Among 9 crystals that contain aluminium, we look for an effective electron mass of 0.36 mₑ, give or take 0.01 mₑ. The candidates are calculated one after another using PBEsol in ABINIT 10.8.3.

The table below lists the band gap for every candidate, taken from earlier calculations.

| candidate | structure | band gap (eV) |
|---|---|---|
| Al2InB3N6 | P31m | 3.098 |
| Al2BP3 | P3m1 | 0.832 |
| AlB3As4 | P-43m | 0.771 |
| Al2GaSb2P | Cm | 0.689 |
| LaAl2BiO6 | R32 | 2.698 |
| YAlN2 | P3m1 | 1.755 |
| Al3Ga2P5 | R3m | 1.430 |
| MgZnAl4O8 | F-43m | 4.419 |
| Al5GaN6 | P3m1 | 3.432 |

For crystals that contain aluminium, earlier results suggest a simple guide: a larger band gap usually comes with a larger effective electron mass.

1. For LaAl2BiO6, the first candidate, we obtain 0.32 mₑ.
2. Since the result is below the target, we pick a crystal with a larger band gap, namely Al5GaN6 (3.432 eV). It gives 0.29 mₑ.
3. The rule of thumb does not hold for Al5GaN6, whose result moved away from the target. Other factors besides the band gap matter, so we carry on. We need to go up, so we try a larger band gap: MgZnAl4O8 at 4.419 eV, which gives 0.37 mₑ.

This crystal is the one we were looking for, and the search stops here.